# The minimum direct gap of crystals of two elements: a targeted screening

Among 13 crystals of two elements, we seek one whose minimum direct gap equals 2.4 eV within 0.1 eV, evaluating the candidates one after another with PBE in Elk 10.4.9. All structures had previously been relaxed with r2SCAN, a different method from the one used for the properties.

The following table collects the mean atomic mass, which is known in advance for all candidates.

```
candidate	mean atomic mass (u)
GaP (wurtzite)	50
InP (wurtzite)	73
HfC (zinc blende)	95
AlN (zinc blende)	20
K2Te (antifluorite)	69
ZnTe (zinc blende)	96
SrTe (rock salt)	108
BP (wurtzite)	21
AlP (wurtzite)	29
Li3Bi (Fm-3m)	57
SiC (zinc blende)	20
GaN (wurtzite)	42
LiH (rock salt)	4
```

The choice of candidates was guided by earlier results for crystals of two elements, in which a higher mean atomic mass mostly came with a smaller minimum direct gap. The first candidate is ZnTe, whose minimum direct gap comes out as 1.2 eV. The result is below the target, so K2Te, with a lower mean atomic mass of 69 u, is calculated next and gives 2.2 eV. Following a linear estimate of about 64 u for the mean atomic mass, we choose Li3Bi, the closest remaining candidate at 57 u, and obtain 1.0 eV. Against the rule of thumb, the step to Li3Bi moved the result away from the target. The mean atomic mass is therefore not all that matters, and we carry on. With the result too low, the search moves to BP, whose mean atomic mass of 21 u is lower, and obtains 2.7 eV. A straight line through the last two results puts the target at a mean atomic mass of about 27 u. Of the remaining candidates, AlP comes closest (29 u), and it gives 2.4 eV. Its value matches the target of 2.4 eV within the tolerance, so this crystal is the one the search was looking for.